I looked for the biaxial strain in the (0001) plane that gives SiH (P-3m1) a minimum optical phonon frequency of 410.81 cm⁻¹, allowing 1.00 cm⁻¹ either way. The calculations use r2SCAN+D3(BJ) in GPAW. The available runs cover -3, -2, -1 and 0 % and nothing in between.

The run at −3 % comes out at 419.65 cm⁻¹. My first run used a setting at one end of the available range, and the value came out too high. That left only the settings on one side. I ran −2 % next, and it gave 411.06 cm⁻¹. That is close enough, so no further runs were needed.